Using PBE in VASP 6.6.1, we calculate the elastic constant C44 of 10 crystals of three elements one by one until we find an elastic constant C44 of 13 GPa within 2 GPa.

Previous calculations have already given the volume per atom of all candidates, summarised below.

| candidate | structure | volume per atom (Å³) |
|---|---|---|
| CsCdCl3 | cubic perovskite | 30.2 |
| AlInPd | half-Heusler | 20.1 |
| Li3TlTe3 | Pm-3m | 31.2 |
| Sc4GaIn | P-6m2 | 22.0 |
| ScAg2Au | Heusler | 18.5 |
| MnPtSb | half-Heusler | 20.1 |
| Cs2PbCl6 | Fm-3m | 35.3 |
| Zn2CdSe3 | P3m1 | 25.6 |
| In2Cd2O5 | P6_3/mmc | 15.3 |
| Al4Sb3As | P-43m | 28.5 |

Earlier results for crystals of three elements show that those with a larger volume per atom mostly have a lower elastic constant C44. We use this to decide which candidate to try next.

The first calculation, for AlInPd, gives 24 GPa. That is too high, so the next candidate has a larger volume per atom: Sc4GaIn, with 22.0 Å³. It gives 45 GPa. For Sc4GaIn the rule of thumb fails, since its result lies further from the target. Other factors besides the volume per atom matter, and the search continues. Since the value is too high, the next choice is Li3TlTe3, whose volume per atom of 31.2 Å³ is larger. It yields 6 GPa. Fitting a straight line to the last two results points to a volume per atom of about 29.5 Å³. The nearest candidate left is CsCdCl3 with 30.2 Å³, and we find 12 GPa. That makes it the crystal we set out to find.